Which of 9 crystals of four elements has a band gap of 0.769 eV, within 0.090 eV? The band gap is calculated with PW91 in ABINIT, one candidate at a time. Before these calculations, the structures had been relaxed with r2SCAN. We already know the mean atomic mass of each candidate. The values are these:

```
candidate   structure  mean atomic mass (u)
TaNb2WMo         Amm2                 129.3
Na2TaNbO6        Pmm2                  41.6
TaSiSnC          Pmm2                  84.9
ZrTi3Si3Ge         Pm                  49.0
Ge2SnS4O2          P1                  47.1
Rb4B4Se5S7         P1                  50.2
Cs2AgSbCl6      Fm-3m                  70.8
Ti3TaSi3Ge         Pm                  60.2
MgHf2ZnO6          R3                  54.3
```

For crystals of four elements, earlier results show that mean atomic mass and band gap mostly move in opposite directions: a higher mean atomic mass usually means a smaller band gap. The choice follows from this.

The first candidate is Rb4B4Se5S7, with a band gap of 1.903 eV. To bring the value down, we pick a crystal whose mean atomic mass is higher: Cs2AgSbCl6, at 70.8 u. The result is 1.289 eV. A linear estimate based on the last two results points to a mean atomic mass of about 88.2 u. We take TaSiSnC, whose mean atomic mass of 84.9 u is closest among those left, and get 0.000 eV. We can now state the result of the search. Based on what has been computed and on the rule that directed the choices, the mean atomic mass we are looking for lies between 70.8 u and 84.9 u. No untried candidate falls within these limits. The closest result remains that of Cs2AgSbCl6, at 1.289 eV.